For AlBSb2 (R3m), the biaxial strain in the (0001) plane that brings the strain normal to the plane to -0.188 % within 0.040 % was sought through calculations with r2SCAN in the unnamed plane-wave code. Calculations can be performed only at the following settings: -1, -0.5, +0.5 and +1 %.

A first run was made at -1 % and gave 0.391 %. The result up to this point was too high. This, together with the fact that a crystal that is stretched in a plane usually gets thinner across it, led to +0.5 % being calculated next, and -0.202 % was obtained. With this, the target was reached to within the tolerance after two runs in total. Interpolation between the runs places exactly -0.188 % at about +0.465 %.